For GaInSb2 (P3m1), we searched for the biaxial strain in the (0001) plane at which the volume per atom equals 32.234 Å³ to within 0.080 Å³, using PBE as implemented in VASP. Runs could be performed only at -3, -2, -1 and 0 %.

A first run at 0 % gives 33.257 Å³. Our value is too high. We know that stretching a crystal usually gives it more volume, so the next setting to try is -1 %, and it yields 32.746 Å³.

Fitting a straight line to the last two points gives an estimate of about -2.0 %. The next run is at the nearest available setting, -2 %, and gives 32.236 Å³. This is within the tolerance of the target, and the search ends here.